# Screening crystals that contain hafnium by refractive index

Goal: among 11 crystals that contain hafnium, one with a refractive index of 2.422, within 0.030. Candidates run one by one with PBEsol in VASP.

The table gives the minimum direct gap of each candidate, taken from earlier calculations.

```json
[
  {"candidate": "CaHf2SnO6", "structure": "P4/mmm", "minimum direct gap (eV)": 2.81},
  {"candidate": "Hf2GeN4", "structure": "I-42d", "minimum direct gap (eV)": 1.53},
  {"candidate": "Ca2HfO4", "structure": "I4/mmm", "minimum direct gap (eV)": 3.76},
  {"candidate": "ZrHfTi2O8", "structure": "P422", "minimum direct gap (eV)": 3.01},
  {"candidate": "ZrHfO4", "structure": "P4/mmm", "minimum direct gap (eV)": 3.36},
  {"candidate": "HfTiGe2O6", "structure": "Amm2", "minimum direct gap (eV)": 2.42},
  {"candidate": "HfTiO4", "structure": "P4/mmm", "minimum direct gap (eV)": 1.39},
  {"candidate": "Zr3HfO8", "structure": "P-4m2", "minimum direct gap (eV)": 4.09},
  {"candidate": "Hf3GeO8", "structure": "Immm", "minimum direct gap (eV)": 2.24},
  {"candidate": "HfTi2GeO8", "structure": "P2", "minimum direct gap (eV)": 2.81},
  {"candidate": "HfGeO4", "structure": "Amm2", "minimum direct gap (eV)": 4.47}
]
```

The choice is guided by earlier results for crystals that contain hafnium: where the minimum direct gap is larger, the refractive index is mostly lower.

Run 1 is ZrHfO4, with refractive index at 2.363. The result is too low, so CaHf2SnO6 follows, its minimum direct gap smaller at 2.81 eV. Result 2.409. This is the crystal sought, found after two runs.